The task is to find, among 12 crystals that contain zinc, one with a minimum direct gap of 2.525 eV ± 0.200 eV. Candidates are calculated one after another with evGW0@r2SCAN in VASP. Before these calculations, the crystal structures had been relaxed with HSE06. The following table lists the candidates with their mean atomic mass, which is known beforehand.

| candidate | structure | mean atomic mass (u) |
|---|---|---|
| Zn2GeSnO6 | R3 | 42 |
| ZnAl4As4Se | R3m | 55 |
| TiZn2SnO6 | R3 | 39 |
| ZnCu2SiTe4 | I-42m | 91 |
| ZnTe | P6_3mc | 96 |
| HfZn2SnO6 | R3 | 52 |
| Cu2ZnSnS4 | I-4 | 55 |
| Zn2SiSnO6 | R3 | 37 |
| ZnGeO3 | R-3 | 37 |
| Mg2ZnCdTe4 | Cm | 92 |
| ZnGeS3 | R-3 | 47 |
| ZnSiAs2 | I-42d | 61 |

For crystals that contain zinc, earlier results suggest that the mean atomic mass and the minimum direct gap mostly move in opposite directions. Candidates with a higher mean atomic mass are therefore expected to have a smaller minimum direct gap.

Starting with TiZn2SnO6, the calculated minimum direct gap is 5.125 eV.

The value is too high. We move to a higher mean atomic mass and take ZnCu2SiTe4 (91 u), which gives 0.955 eV.

The value is too low. We move to a lower mean atomic mass and take ZnSiAs2 (61 u), which gives 1.762 eV.

The value is too low, so the search turns to a lower mean atomic mass: ZnGeS3, at 47 u, gives 2.405 eV.

The deviation is within the tolerance. The crystal sought has therefore been found after four runs.